# Sn3PbTe4 (Pm-3m): setting lattice parameter a by pressure

Target for Sn3PbTe4 (Pm-3m): lattice parameter a of 6.27 Å, tolerance 0.01 Å. The setting varied is pressure. Calculations use MS1 in VASP. Only 0, 1.5, 3 and 6 GPa are open for calculation.

Starting at 0 GPa: 6.36 Å. Current result: too high. Because pressure usually shortens the lattice parameters, 3 GPa is the setting to try next. The run gives 6.23 Å. A straight line through the last two runs reaches the target near 2.1 GPa. Nearest available setting 1.5 GPa gives 6.29 Å. Result of the search: no setting fits. The neighbours 1.5 GPa and 3 GPa bracket 6.27 Å, but both lie outside the tolerance. Closest is 1.5 GPa with 6.29 Å. A straight line through both results crosses 6.27 Å at roughly 2.0 GPa.